## Finding a suitable Debye temperature among crystals that contain palladium

Among 14 crystals that contain palladium, we search for one whose Debye temperature equals 366 K to within 5 K. Each candidate is calculated in turn with EAM in LAMMPS.

The mean nearest-neighbour distance of every candidate is already known from earlier calculations and is collected below.

| candidate | structure | mean nearest-neighbour distance (Å) |
|---|---|---|
| Fe9Pd2Pt | Cmmm | 2.58 |
| Cu3Pd | Cu3Au type | 2.62 |
| Fe3PdPt3 | R3 | 2.57 |
| NiPd | P4/mmm | 2.63 |
| Fe2PdPt | Cmmm | 2.62 |
| Fe14CoPd | Pm-3m | 2.47 |
| Co2Ni2Pd | R-3m | 2.51 |
| CoPd8 | I4/mmm | 2.70 |
| CuPd3 | Cmmm | 2.71 |
| Co6PdPt | P4/mmm | 2.56 |
| Fe4Pd3 | R-3m | 2.59 |
| CoNiPd2 | Pmmm | 2.64 |
| Au3Pd5 | I4/mmm | 2.80 |
| CoNiPd2 | P2/m | 2.64 |

Within crystals that contain palladium, earlier results link a larger mean nearest-neighbour distance to a lower Debye temperature in most cases, which offers a guide for the search.

Starting with Fe2PdPt, we obtain a Debye temperature of 299 K. As the value is too low, the next candidate should have a smaller mean nearest-neighbour distance. For Co2Ni2Pd, with 2.51 Å, the calculation gives 379 K. Fitting a straight line to the last two results places the target at a mean nearest-neighbour distance of about 2.53 Å. Among those left, Co6PdPt with 2.56 Å comes closest, and the calculation returns 330 K. After three runs, the search closes without finding the crystal it was looking for. Judging from the results and the guiding rule, that crystal should have a mean nearest-neighbour distance somewhere between 2.51 Å and 2.56 Å, yet no remaining candidate lies in this interval. The nearest value obtained was 379 K, for Co2Ni2Pd.